Determination of the share of Se replaced by Te at which InAgSe2 (R-3m) attains a target lattice parameter c

The aim was to find the share of Se replaced by Te for which the lattice parameter c of InAgSe2 (R-3m) equals 7.0988 Å to within 0.0200 Å. To this end, PET-OMAD-S calculations were run with UPET. No runs can be carried out except at 0, 16.7, 50, 83.3 and 100 %.

Initially, 83.3 % was used, and 7.2082 Å was obtained. The first value lies above the target. To establish which way to proceed, a second run was carried out at 100 %. The result was 7.2699 Å. Drawing a straight line through the last two points yields about 54 % for the target. The next run was therefore performed at 50 %, giving 7.0856 Å. The target of 7.0988 Å is thus met within the tolerance, and the search is ended after three runs.

A record of the runs, in the order in which they were made, is given below.

\begin{tabular}{lr}
\hline
share replaced (\%) & c (Å) \\
\hline
83.3 & 7.2082 \\
100 & 7.2699 \\
50 & 7.0856 \\
\hline
\end{tabular}